### Finding the pressure that gives CoSi2 (fluorite) a chosen minimum optical phonon frequency

We look for the pressure at which the minimum optical phonon frequency of CoSi2 (fluorite) reaches 350.79 cm⁻¹, within 0.80 cm⁻¹, using PBEsol in VASP 6.6.1. Runs can only be done at 0, 1.5, 3 and 4.5 GPa.

At 1.5 GPa, the first result is 345.84 cm⁻¹. Since the result falls short and a single run cannot show the direction, we probe 0 GPa. The result is 340.69 cm⁻¹.

Next, a linear estimate: about 2.9 GPa. The nearest available setting is 3 GPa, and it gives 350.87 cm⁻¹. The target of 350.79 cm⁻¹ is thus met within the tolerance after three runs.